## Sr2HfTiO6 (I4/m): the biaxial strain in the (001) plane needed for a wanted band gap

Using PBEsol in VASP, I look for the biaxial strain in the (001) plane at which Sr2HfTiO6 (I4/m) reaches a band gap of 2.750 eV, within 0.006 eV. The settings I can compute are limited to -1.5, -1, -0.5 and 0 %.

Starting at 0 %, I get 2.718 eV.
My first run used the setting at one end of the range, and its result came out too low. That leaves only settings on one side, so I ran −0.5 % next, which gives 2.753 eV.
The value is close enough to 2.750 eV, so I end the search after two runs.